## Mean nearest-neighbour distance of Mo2Te3S (Imm2) as a function of biaxial strain in the (010) plane

For Mo2Te3S (Imm2), we look for the biaxial strain in the (010) plane that brings the mean nearest-neighbour distance to 2.6228 Å, to within 0.0007 Å, using r2SCAN+rVV10 calculations in VASP 6.6.1. Runs can be done only at -1, -0.5, 0, +0.5 and +1 %, and at no other settings.

The search opens with a run at 0 %. The result is 2.6172 Å. +0.5 % comes next, because the value is too low and stretching a crystal usually moves its atoms apart. This run gives 2.6207 Å.

A straight line through the last two runs reaches the target at about +0.80 %. The nearest available setting is +1 %, which gives 2.6243 Å. None of the available settings works. Results for +0.5 % and +1 % lie on either side of 2.6228 Å, and there is no setting in between. Of the two, +1 % is closer at 2.6243 Å, and a straight-line estimate reaches 2.6228 Å at about +0.79 %.